The biaxial strain in the (0001) plane required for a prescribed volume per atom in Bi4Te3 (R-3m)

For Bi4Te3 (R-3m), I determine with PBE calculations in VASP the biaxial strain in the (0001) plane at which the volume per atom comes to 35.74 Å³ within 0.08 Å³. For this question I was limited to -3, -1.5, 0, +1.5 and +3 %.

I start at 0 % and obtain 35.99 Å³. At this point my result was too high. It is known that stretching a crystal usually gives it more volume, so the next setting I chose was -3 %, and it yielded 35.23 Å³.

Drawing a straight line through the two most recent results, I place the target at about -1.0 %. The calculation at -1.5 %, the closest setting available, yields 35.59 Å³. The search ended without a match. Between the adjacent settings -1.5 % and 0 %, the result passes through 35.74 Å³, but neither run falls within the tolerance. Of the two, -1.5 % comes closest with 35.59 Å³. Interpolating linearly, I estimate that the target corresponds to about -0.9 %.